The bulk modulus of 10 crystals that contain thallium is computed candidate by candidate at the SevenNet-0+D3(BJ) level in SevenNet until a value of 23.96 GPa within 4.00 GPa is obtained.

Below, the candidates are given with the formation energy known from earlier calculations.

| candidate | formation energy (eV/atom) |
|---|---|
| BaSrTl4O4 (P2/m) | -1.495 |
| GaTlSeS (P3m1) | -0.401 |
| NbTlO4 (P2/c) | -1.833 |
| ZnGaTlO4 (R3m) | -1.392 |
| Al2GaTl3TeSe5 (Cm) | -0.417 |
| GaTlBi2O6 (P-6m2) | -1.273 |
| LuTlAsCl (R3m) | -1.252 |
| Al3Tl3TeSe5 (Cm) | -0.435 |
| Ga2Tl2TeSe3 (P3m1) | -0.274 |
| AlGa2Tl3TeSe5 (Cm) | -0.382 |

For crystals that contain thallium, it is known from earlier results that the bulk modulus is mostly lower where the formation energy is higher. This relation is applied when candidates are chosen.

Calculation of the first candidate, Al3Tl3TeSe5, gives 28.85 GPa.

A higher formation energy is sought next because the value is too high, and AlGa2Tl3TeSe5, with a formation energy of -0.382 eV/atom, gives 30.07 GPa.

The result for AlGa2Tl3TeSe5 moves away from the target, contrary to the rule of thumb, indicating that formation energy alone does not determine the outcome. The search is continued. As the result is too high, Ga2Tl2TeSe3 is calculated next, its formation energy of -0.274 eV/atom being higher. It yields 25.95 GPa.

With this value, the target of 23.96 GPa is reached, and this crystal was taken as the answer after three runs.